**Finding the thickness of a film with (111) faces that gives Mg2Ge (antifluorite) a wanted band gap**

Here we search for the thickness of a film with (111) faces that gives Mg2Ge (antifluorite) a band gap of 0.766 eV, within 0.020 eV, using SCAN in VASP 6.6.1. Before these calculations, the structures had been relaxed with a different method, PBEsol. Keep in mind that runs can be done at 7.3, 11, 14.7 and 18.4 Å and nowhere in between.

At 14.7 Å, the first result is 0.664 eV. The result lies below the target. A second run at 11 Å shows which way to go: it gives 0.761 eV. That is close enough to 0.766 eV, so we stop.